Question: at which strain along [001] under uniaxial stress does the volume per atom of Ge (diamond) reach 23.73 Å³, within 0.02 Å³? Calculations with SevenNet-l3i5 in SevenNet 0.13.0 answer it. Runs are available only at -1, 0, +1 and +2 %.

The search starts at 0 %. The result is 23.76 Å³. The value so far is too high. Since stretching a crystal usually gives it more volume, the next setting is −1 %. It gives 23.68 Å³. Neither −1 % nor 0 % gives a result within the tolerance, though 23.73 Å³ lies between the two. The best available is 0 %, which gives 23.76 Å³. Interpolating linearly gives about −0.4 % for the target.